At which biaxial strain in the (001) plane does the minimum direct gap of LiInO2 (I4_1/amd) reach 2.347 eV, to within 0.020 eV? Calculations with PBEsol+D3(BJ) in SIESTA are used to find out. Only the settings -3, -1.5, 0, +1.5 and +3 % are available for calculation.

The first run, at 0 %, gives 2.471 eV. That is too high, and one run does not show which way to go, so a second run is made at -1.5 %. It gives 2.543 eV. Drawing a straight line through the last two results, we expect the target at about +2.6 %. The nearest setting we can use is +3 %. It gives 2.221 eV. The last two points, joined by a straight line, reach the target at about +1.2 %. The closest available setting, +1.5 %, gives 2.341 eV. This is within the tolerance of the target, and the search is complete.